## Crystals of space group Imm2 screened for a target effective electron mass

Using VASP with LAK, the effective electron mass was computed candidate by candidate to find which of 12 crystals of space group Imm2 comes to 0.45 mₑ within 0.04 mₑ.

Each candidate's band gap has been obtained in earlier calculations. The values are summarised in the following table.

```
candidate   band gap (eV)
LaLuAl2O6           5.120
Hf2SiGeO8           3.340
ZrTiPb2O6           2.947
Al3AsPN             1.064
HfSiGeSnO8          3.277
AlGa6Sb7            0.363
Zn5TeSeS3           1.745
Ga3In2As5           0.496
TiSnPb2O6           3.127
BaSrPb2O6           0.531
SiGeSn2O8           2.708
LaYAl2O6            4.750
```

Earlier results for crystals of space group Imm2 show that those with a larger band gap mostly have a larger effective electron mass. This trend guided the choice of candidates.

Calculation starts with SiGeSn2O8, which gives 0.27 mₑ.

Since the value is below the target, the next choice is Hf2SiGeO8, whose band gap is larger at 3.340 eV. The result is 0.45 mₑ.

The search thus ends with this crystal, which meets the target within the tolerance.